The target here is a density of 7.7 g/cm³ for FeNiB2 (I-4m2), accepted within 0.1 g/cm³. Runs at different values of the biaxial strain in the (110) plane are calculated with PBEsol in VASP until one meets it. Runs are available only at the following settings: -4.5, -3, -1.5 and 0 %.

The first run, at 0 %, gives 7.3 g/cm³.

The current result is too low. Since stretching a crystal usually lowers its density, the next setting is chosen on the side that corrects this, which is -3 %. It gives 7.5 g/cm³.

Since the result moved toward the target but fell short, the next setting is -4.5 %, further in the same direction. It gives 7.7 g/cm³.

The search is complete after three runs, because this value is within the tolerance.